The question is which of 15 crystals that contain carbon has a formation energy of 0.560 eV/atom, within 0.040 eV/atom. I calculated the formation energy for one candidate at a time, with rVV10 in the unnamed code.

From earlier calculations we have the volume per atom for each candidate:

| candidate | structure | volume per atom (Å³) |
|---|---|---|
| Si3Ge2SnC6 | P-62m | 16.4 |
| ZnCdC2N4 | P-3m1 | 12.3 |
| GeSn4C3 | P3m1 | 19.7 |
| SiSn3C2 | P3m1 | 19.8 |
| Nb2Si4C5 | R-3m | 11.6 |
| Si6GeC5 | P3m1 | 12.8 |
| TaSnPbC | R3m | 23.5 |
| HgH4C3NCl2 | P-1 | 13.8 |
| H2SeC6S2Br2 | P-1 | 16.4 |
| H16C11O2 | P-1 | 7.9 |
| SiPb3C2 | P3m1 | 21.5 |
| SnH9C3I | P2_1/m | 13.2 |
| Zr2Si4C5 | R-3m | 12.2 |
| NiH12C12N2Cl4 | P-1 | 11.2 |
| PbH22C16Br6N2F2 | P-1 | 12.4 |

I went by a trend seen in earlier results for crystals that contain carbon. Those with a larger volume per atom mostly have a higher formation energy.

1. The first candidate is Si6GeC5. Its formation energy comes out as -0.052 eV/atom.
2. The value is too low. Next came SiSn3C2, with a larger volume per atom of 19.8 Å³. That gives 0.435 eV/atom.
3. The last two results, on a straight line, reach the target at a volume per atom near 21.6 Å³. Among the candidates left, SiPb3C2 is nearest with 21.5 Å³. It comes out at 0.584 eV/atom.

That matches the target of 0.560 eV/atom. The search ends with this crystal, after three runs.